# Candidates from crystals of space group P2_13 that contain oxygen with a target band gap

Which of 8 crystals of space group P2_13 that contain oxygen has a band gap of 2.8 eV, within 0.1 eV? The band gap is calculated for one candidate at a time with PBEsol in Quantum ESPRESSO. The table lists the volume per atom of every candidate, taken from earlier calculations.

| candidate | volume per atom (Å³) |
|---|---|
| NaBrO3 | 15.0 |
| Hg3PClO4 | 16.1 |
| NaClO3 | 14.3 |
| ZrSO | 15.2 |
| HfSO | 15.0 |
| NaO3F | 12.1 |
| NaIO3 | 15.7 |
| SnSO | 15.7 |

Earlier results for crystals of space group P2_13 that contain oxygen show that those with a larger volume per atom mostly have a smaller band gap. This guides the choice. Starting with NaClO3 gives a band gap of 5.6 eV. Since the value is above the target, a candidate with a larger volume per atom follows: Hg3PClO4, at 16.1 Å³. Result: 2.5 eV. The result falls short of the target. Next is a crystal with a smaller volume per atom, SnSO (15.7 Å³), which gives 0.2 eV. Contrary to the rule of thumb, SnSO is further from the target than the previous candidate. The volume per atom is not the only factor. To bring the value up, HfSO is taken next, with a smaller volume per atom of 15.0 Å³. It gives 2.8 eV. This crystal meets the criterion, so no further candidates are checked.